Candidates: 10 crystals that contain indium. Target band gap: 0.8 eV, within 0.1 eV. Method: mBJ in VASP 6.6.1, one candidate at a time. The structures were relaxed beforehand with PBE. The mean atomic mass of all candidates is already at hand:

<table>
<tr><th>candidate</th><th>mean atomic mass (u)</th></tr>
<tr><td>In2AsP (R3m)</td><td>83.9</td></tr>
<tr><td>Al3InSb2P2 (Cm)</td><td>62.7</td></tr>
<tr><td>ScGa3In2N6 (Pm)</td><td>47.3</td></tr>
<tr><td>In3AsP2 (I-4m2)</td><td>80.2</td></tr>
<tr><td>In2SbAs (P-4m2)</td><td>106.6</td></tr>
<tr><td>GaInTe2 (I222)</td><td>109.9</td></tr>
<tr><td>Sc2Al3InN6 (Cm)</td><td>30.8</td></tr>
<tr><td>AlInSbAs (Pm)</td><td>84.6</td></tr>
<tr><td>GaIn2BiS6 (R3)</td><td>70.1</td></tr>
<tr><td>InCu7O4 (C2/m)</td><td>52.0</td></tr>
</table>

For crystals that contain indium, mean atomic mass and band gap tend to move in opposite directions. Earlier results show a higher mean atomic mass mostly paired with a smaller band gap. This steers the choice.

The opening candidate, In3AsP2, yields 1.0 eV. That is too high. The next candidate has a higher mean atomic mass: AlInSbAs, at 84.6 u. It gives 0.6 eV. The result falls short of the target. So the search moves to a lower mean atomic mass, picking In2AsP (83.9 u). The result is 0.8 eV. This crystal fits the requirement. No further candidates are needed.